We want to find the biaxial strain in the plane normal to [001] at which CdSe (zinc blende) has an energy above the undeformed crystal of 2.8 meV/atom, give or take 0.3 meV/atom. To do so, we run calculations with r2SCAN in the unnamed code. Only the following settings can be computed: +0.5, +1, +1.5, +2, +2.5 and +3 %.

We begin at +0.5 %, which gives 0.2 meV/atom. The value so far is too low. Since the energy rises as the crystal is deformed further, the next setting to try is +2 %, on the side this points to. It gives 2.9 meV/atom. This is close enough to the target of 2.8 meV/atom, so the search stops after two runs.